We want to find the biaxial strain in the (110) plane at which the density of FeGe2 (I4/mcm) reaches 7.843 g/cm³, within 0.020 g/cm³. We answer this with calculations using PBEsol in GPAW 26.7.0. The runs are limited to -2, -1, 0, +1 and +2 %.

The first result, at −1 %, is 8.177 g/cm³.

It is known that stretching a crystal usually lowers its density. The current value is too high, so the next setting was +1 %. This run gave 7.944 g/cm³.

A linear estimate from the last two runs gives about +1.9 %. The closest setting we have is +2 %. The run there gives 7.832 g/cm³.

So the target of 7.843 g/cm³ is met within the tolerance. It took three runs.

Here are all the runs, from first to last.

```
strain (%)  density (g/cm³)
−1                    8.177
1                     7.944
2                     7.832
```